The question in this part is which of 13 crystals of four elements has an effective hole mass of 0.596 mₑ, within 0.050 mₑ, where the effective hole mass is calculated for one candidate at a time with LDA in CP2K. Before these calculations, the structures of the crystals had been relaxed with a different method, HSE06.

The table below gives the band gap for each candidate, taken from earlier calculations.

<table>
<tr><th>candidate</th><th>structure</th><th>band gap (eV)</th></tr>
<tr><td>La2ScGaO6</td><td>C2/m</td><td>3.941</td></tr>
<tr><td>Y3BiSe2O4</td><td>Amm2</td><td>1.531</td></tr>
<tr><td>Y2ZnNiO6</td><td>R-3</td><td>1.273</td></tr>
<tr><td>Cd2SiSnP4</td><td>I-4</td><td>1.024</td></tr>
<tr><td>Al5Ga3As4P4</td><td>Cm</td><td>0.424</td></tr>
<tr><td>MgZn3C4N8</td><td>R-3m</td><td>1.954</td></tr>
<tr><td>Si3Ge4SnC8</td><td>Fmm2</td><td>1.639</td></tr>
<tr><td>YBiSeO2</td><td>Cmcm</td><td>1.278</td></tr>
<tr><td>SiGe4Sn3C8</td><td>Fmm2</td><td>1.518</td></tr>
<tr><td>La2GaAg3O6</td><td>C2/m</td><td>1.889</td></tr>
<tr><td>YBi3Se2O4</td><td>Amm2</td><td>1.135</td></tr>
<tr><td>La2ScInO6</td><td>R-3</td><td>4.378</td></tr>
<tr><td>Zn2GaNO2</td><td>Cmc2_1</td><td>1.075</td></tr>
</table>

Since earlier results for crystals of four elements show that a larger band gap generally comes with a larger effective hole mass, this was used as a guide in the search. The search begins with YBi3Se2O4, for which the calculation gives 0.450 mₑ. The result is too low, which points to a larger band gap. The next candidate is therefore YBiSeO2, with a band gap of 1.278 eV, and it gives 0.564 mₑ. As this falls within the allowed deviation from 0.596 mₑ, this crystal is the one that was sought, and the search stopped here.